At which pressure does the lattice parameter a of TaGaNi3Cu3 (Pmmm) reach 3.658 Å, within 0.003 Å? We answer this with PBEsol calculations in Quantum ESPRESSO. Runs are only possible at the following settings: 0, 4, 8 and 12 GPa.

The search begins at 0 GPa, with a result of 3.678 Å. It is well established that pressure usually shortens the lattice parameters. With the current value too high, the sensible next choice is 4 GPa, and it yields 3.658 Å. This meets the tolerance, and the search ends here, having taken two runs in total.